Finding a target density among crystals of the CsCl type

Here we search 12 crystals of the CsCl type for a density of 5.93 g/cm³, allowing 0.30 g/cm³. The calculations use PW91 in GPAW 26.7.0 and treat one candidate at a time.

The table below lists the mean atomic mass of each candidate, which is already known.

```
candidate  mean atomic mass (u)
AlPt                     111.03
CsCl                      84.18
TiPd                      77.14
TiNi                      53.28
AlCo                      42.96
HgTe                     164.09
SrHg                     144.11
TiPt                     121.47
SiPb                     117.64
CoSi                      43.51
TiRu                      74.47
NiSi                      43.39
```

In earlier results for crystals of the CsCl type, crystals whose mean atomic mass is higher mostly have a density that is higher. This gives us a reasonable order in which to try the candidates. For HgTe, the first crystal we calculate, the density is 9.89 g/cm³. Since the value is too high, the next candidate should have a lower mean atomic mass. We take AlPt, with 111.03 u, which gives 12.45 g/cm³. The result for AlPt moved away from the target, against the rule of thumb, so the mean atomic mass is not all that counts. We continue the search. Since the value is too high, the next candidate should have a lower mean atomic mass. We take AlCo, with 42.96 u, which gives 6.13 g/cm³. This is close enough to the target, so we have found the crystal in question.